## Going through films that contain mercury to hit a chosen ionisation energy

Goal: find, among 11 films that contain mercury, a crystal with an ionisation energy of 5.743 eV, within 0.030 eV. We run r2SCAN in the unnamed code on one candidate at a time. From earlier calculations we already know the mean nearest-neighbour distance for every candidate. The table lists them.

| candidate | crystal structure | film | mean nearest-neighbour distance (Å) |
|---|---|---|---|
| MgHgTe2(11-20) | R3m | 9.2 Å | 2.7619 |
| GaHgSbTe(11-20) | R3m | 6.6 Å | 2.6595 |
| Ag2HgGeSe4(100) | I-42m | 8.8 Å | 2.4462 |
| KHgAs(11-20) | P6_3/mmc | 4.5 Å | 2.7493 |
| CdHg2Te2Se(11-20) | P3m1 | 9.2 Å | 2.7019 |
| ZnHg2TeS2(100) | Imm2 | 8.6 Å | 2.4093 |
| Zn3Hg2Se5(100) | Imm2 | 8.2 Å | 2.4479 |
| Mg2CdHgTe4(11-20) | P3m1 | 11.4 Å | 2.7727 |
| Ga10Hg5Se6S4(010) | – | 9 Å, S at the surface | 2.5133 |
| ZnHg2Te3(010) | Imm2 | 6.7 Å | 2.7006 |
| BeCdHgSe3(11-20) | P3m1 | 6.1 Å | 2.4045 |

Here's a helpful pattern: among films that contain mercury, the mean nearest-neighbour distance and the ionisation energy tend to move in opposite directions. A larger mean nearest-neighbour distance mostly means a lower ionisation energy.

1. Starting with CdHg2Te2Se(11-20), the result is 5.366 eV.
2. Since the result is below the target, we pick GaHgSbTe(11-20) with its smaller mean nearest-neighbour distance of 2.6595 Å. That gives 5.075 eV.
3. So GaHgSbTe(11-20) took us further from the target, even though mean nearest-neighbour distance said otherwise. Mean nearest-neighbour distance is only a rough guide, and the search continues. Since the result is below the target, we pick Ga10Hg5Se6S4(010) with its smaller mean nearest-neighbour distance of 2.5133 Å. That gives 5.225 eV.
4. This is too low. A crystal with a smaller mean nearest-neighbour distance is next. This is ZnHg2TeS2(100), with a mean nearest-neighbour distance of 2.4093 Å. It gives 5.752 eV.

This crystal fits, and the search ends after four runs.